Runs with MACE-MPA-0+D3(BJ) in MACE 0.3.16 were made to find the strain along [100] under uniaxial stress at which SiGeO4 (Cmmm) had a density of 5.168 g/cm³, within 0.008 g/cm³. Only the settings -2, -1, 0, +1 and +2 % were available for the runs.

A first calculation was made at 0 %. The result was 5.225 g/cm³.

At this point the result was too high. It is known that stretching a crystal usually lowers its density. The search therefore moved to +1 %, which gave 5.186 g/cm³.

The change was in the right direction but too small. A run further on, at +2 %, gave 5.147 g/cm³.

Between the neighbouring settings +1 % and +2 % the result crossed the target of 5.168 g/cm³, but neither setting gave a value within the tolerance, so no setting was found. The closest was +1 % at 5.186 g/cm³. On a straight line between the two results, the target was reached at about +1.5 %.